The biaxial strain in the (001) plane required for a given mean nearest-neighbour distance of Mg2Zn3O5 (Imm2)

The question considered here is at which biaxial strain in the (001) plane the mean nearest-neighbour distance of Mg2Zn3O5 (Imm2) reaches 1.9651 Å, to within 0.0005 Å. It is answered by calculations with PET-OMAD-S in UPET. Calculations can be performed only at the following settings: -2.25, -1.5, -0.75 and 0 %.

Starting at -2.25 %, one obtains 1.9624 Å. The next run uses -0.75 % and gives 1.9685 Å. This setting was chosen because the value so far was too low, and stretching a crystal usually moves its atoms apart. A straight line through the last two runs reaches the target at about -1.59 %. The nearest available setting is -1.5 %, which gives 1.9654 Å. It agrees with the target of 1.9651 Å within the tolerance, which concludes the search.